**Screening crystals that contain strontium by their elastic constant C11**

Among 9 crystals that contain strontium, one is sought whose elastic constant C11 is 111 GPa within 3 GPa. Calculations with GAM in VASP 6.6.1 are run on one candidate after another. From earlier calculations, we already know the volume per atom of every candidate. The table lists them.

| candidate | volume per atom (Å³) |
|---|---|
| Sr2Au2AsP (P-6m2) | 25.4 |
| SrB2C2 (I4/mcm) | 12.0 |
| SrRhAs (P6_3/mmc) | 24.2 |
| SrCa2Te3 (P-3m1) | 36.2 |
| SrCa2S3 (P-3m1) | 25.2 |
| SrCa2AsN (P4/mmm) | 24.4 |
| SrCa2SbN (P4/mmm) | 25.9 |
| SrIrAs (P6_3/mmc) | 24.2 |
| SrCa2Se3 (P-3m1) | 29.1 |

Earlier results for crystals that contain strontium show that those with a larger volume per atom mostly have a lower elastic constant C11. We use this to choose the next candidate. First up is SrRhAs, with an elastic constant C11 of 121 GPa. The result is too high. We move to SrCa2AsN, whose volume per atom is larger at 24.4 Å³, and get 110 GPa. Found it after two runs. The search ends.